We determine the pressure at which ZnCu2SnO4 (P4mm) attains a volume per atom of 12.441 Å³ to within 0.060 Å³, using r2SCAN+D3(BJ) in VASP 6.6.1. Runs can be carried out only at 0, 1, 2, 3 and 4 GPa, with no intermediate settings.

A first calculation at 0 GPa returns 13.622 Å³. 2 GPa is chosen next because the value is too high and pressure lowers the volume per atom. This run gives 12.891 Å³. From a straight line through the last two runs, the target lies near 3.2 GPa. Running at the nearest setting, 3 GPa, yields 12.614 Å³. A straight line through the last two runs reaches the target at about 3.6 GPa. The nearest available setting, 4 GPa, gives 12.416 Å³. No further adjustment is required, as this result meets the tolerance.